Using PBEsol in the unnamed code, calculate the formation energy of 11 crystals of three elements one by one until one comes to -1.1893 eV/atom within 0.0500 eV/atom. Table of mean nearest-neighbour distances for the candidates, taken from earlier calculations:

```
candidate	mean nearest-neighbour distance (Å)
NiCu2Ag (Cm)	2.52
Zn2SeS (P3m1)	2.35
GaAgO2 (P3m1)	2.03
V2AlC (P6_3/mmc)	2.18
Hg3TeS2 (P3m1)	2.58
Fe2TeO6 (P4_2/mnm)	1.90
CdAg2Au (P-3m1)	2.89
AlCu6Ge (Pmm2)	2.56
Ga3AlAs4 (R3m)	2.45
NaCuO (I4/mmm)	2.00
Si4GeC5 (I-4m2)	1.90
```

Guide for the search: among crystals of three elements, the mean nearest-neighbour distance and the formation energy have mostly risen together in earlier results, a larger mean nearest-neighbour distance going with a higher formation energy.

Run 1: CdAg2Au, with a formation energy of -0.0397 eV/atom.

That is above the target. Moved to a smaller mean nearest-neighbour distance with V2AlC, at 2.18 Å. Result: -0.5826 eV/atom.

Going to a smaller mean nearest-neighbour distance because the value is too high: Fe2TeO6, mean nearest-neighbour distance 1.90 Å, result -1.1964 eV/atom.

This crystal meets the target of -1.1893 eV/atom. Search ended after three runs.